## Finding the shear strain between [100] and [001] that gives Sr2TiO4 (I4/mmm) a prescribed minimum direct gap

The minimum direct gap of Sr2TiO4 (I4/mmm) is to be brought to 3.62 eV, with a tolerance of 0.01 eV, by varying the shear strain between [100] and [001]. All values are obtained from HSE06 calculations in the unnamed plane-wave code. Before the values were computed, the structures were relaxed with r2SCAN. Calculations can be carried out at the following settings only: 0, +1.5, +3 and +4.5 %.

A first run is made at 0 %, and a value of 3.70 eV is obtained. A result that is too high was obtained at the extreme setting used first. Hence only the settings on the remaining side need be considered. With +3 %, the value 3.65 eV is found.

If the last two points are joined by a straight line, the target is met at roughly +4.8 %. At +4.5 %, the nearest setting that can be used, the result is 3.62 eV. The result agrees with the target within the tolerance, so the search is stopped after three runs.